The question for HfSnO4 (P2/c) is at which biaxial strain in the (010) plane its density reaches 7.16 g/cm³, within 0.01 g/cm³. We answer it with PBE calculations in CP2K 2026.2. Keep in mind that the calculations can only be done at -3.6, -2.4, -1.2 and 0 %.

At 0 %, the first result is 7.02 g/cm³. So far the result is too low. We know that stretching a crystal usually lowers its density, so that points to -1.2 % as the next setting. It gives 7.09 g/cm³. A linear estimate from the last two points puts the target near -2.4 %, so we run the closest setting, -2.4 %, and get 7.16 g/cm³. Good enough: it is inside the tolerance band around 7.16 g/cm³, so no further runs are needed.